The task is to find the thickness of a film with (110) faces at which CdO (rock salt) has a density of states near the Fermi level of 0.148 states/eV per atom, within 0.001 states/eV per atom, using r2SCAN+rVV10 calculations in VASP. These values rest on structures that had already been relaxed with a different method, r2SCAN. Not every setting is open to calculation. Runs can be carried out at 5, 6.6, 8.3 and 9.9 Å only.

The search opens at 5 Å, with a result of 0.274 states/eV per atom. With the first run at a limit of the range and its value too high, the remaining candidates all lie on one side. Trying 6.6 Å next gives 0.150 states/eV per atom.

Heading the right way but not yet there, the next calculation goes on to 8.3 Å. It returns 0.148 states/eV per atom. With that, the target of 0.148 states/eV per atom is met within the tolerance after three runs.